Searching films with (11-20) faces for a given electron affinity

Which of 16 films with (11-20) faces has an electron affinity of 3.63 eV, within 0.08 eV? The electron affinity is calculated with HSE06 in VASP, one candidate at a time. All geometries come from an earlier relaxation with PBEsol. Below is the band gap for each candidate, as found in earlier calculations.

```json
[
  {"candidate": "Sn2PbS3(11-20)", "crystal structure": "P-3m1", "film": "4.1 Å", "band gap (eV)": 2.1},
  {"candidate": "InTlS2(11-20)", "crystal structure": "R-3m", "film": "5.8 Å", "band gap (eV)": 1.7},
  {"candidate": "Cd2AsCl(11-20)", "crystal structure": "R3m", "film": "8.8 Å", "band gap (eV)": 1.6},
  {"candidate": "Na2YBiS4(11-20)", "crystal structure": "–", "film": "8 Å, Y at the surface", "band gap (eV)": 3.5},
  {"candidate": "Al2GaSb3(11-20)", "crystal structure": "P3m1", "film": "8.7 Å", "band gap (eV)": 1.3},
  {"candidate": "CaCd2As2(11-20)", "crystal structure": "P-3m1", "film": "8.7 Å", "band gap (eV)": 1.1},
  {"candidate": "Ge4SnTe2S3(11-20)", "crystal structure": "R3m", "film": "8.1 Å", "band gap (eV)": 1.2},
  {"candidate": "Mg3ZnO4(11-20)", "crystal structure": "R-3m", "film": "6.0 Å", "band gap (eV)": 2.9},
  {"candidate": "HgCdTe2(11-20)", "crystal structure": "P3m1", "film": "9.2 Å", "band gap (eV)": 1.9},
  {"candidate": "Si5Sn(11-20)", "crystal structure": "P3m1", "film": "7.9 Å, H-capped", "band gap (eV)": 1.8},
  {"candidate": "In20Sb2As3P15(11-20)", "crystal structure": "–", "film": "10 Å, Sb at the surface", "band gap (eV)": 1.5},
  {"candidate": "Si3SnC4(11-20)", "crystal structure": "P3m1", "film": "6.4 Å", "band gap (eV)": 1.7},
  {"candidate": "SiSnC2(11-20)", "crystal structure": "R3m", "film": "10.0 Å", "band gap (eV)": 1.1},
  {"candidate": "Ga3SbAsP(11-20)", "crystal structure": "P3m1", "film": "4.1 Å", "band gap (eV)": 2.1},
  {"candidate": "Ca4Sb2Se(11-20)", "crystal structure": "P-6m2", "film": "7.4 Å", "band gap (eV)": 1.2},
  {"candidate": "ScGaN2(11-20)", "crystal structure": "P3m1", "film": "8.4 Å", "band gap (eV)": 2.9}
]
```

The choice is guided by earlier results for films with (11-20) faces: where the band gap is larger, the electron affinity is mostly smaller.

Starting with Na2YBiS4(11-20) gives 2.03 eV. Since the value is too low, Si5Sn(11-20) is tried next for its smaller band gap of 1.8 eV. It gives 3.28 eV. The last two results, joined by a straight line, reach the target at a band gap of about 1.3 eV. Of those left, Al2GaSb3(11-20) (1.3 eV) is closest. It gives 3.93 eV. Linear estimate: a band gap of about 1.5 eV. Nearest remaining candidate: In20Sb2As3P15(11-20), at 1.5 eV. Result: 3.90 eV. The result exceeds the target, so a crystal with a larger band gap follows. InTlS2(11-20), with 1.7 eV, gives 3.60 eV. The result lies within the tolerance, so this is the crystal being sought.